The question addressed by these PBEsol calculations in VASP 6.6.1 is at which biaxial strain in the (001) plane the volume per atom of GaB2N3 (Imm2) equals 7.246 Å³, within a tolerance of 0.020 Å³. Only the settings -1.6, -0.8, 0, +0.8 and +1.6 % were available for the runs.

The first run, at 0 %, gives 7.405 Å³. At this point the result is too high. It is known that stretching a crystal usually gives it more volume. This points the search toward −0.8 %, where the value is 7.326 Å³. A linear estimate from the last two results places the target near −1.61 %, so the next run is at −1.6 %, the closest available setting. It yields 7.246 Å³. The value is close enough to the target, and the search ends after three runs.

For reference, the runs described so far are listed below in the order of calculation.

| strain (%) | volume per atom (Å³) |
|---|---|
| 0 | 7.405 |
| −0.8 | 7.326 |
| −1.6 | 7.246 |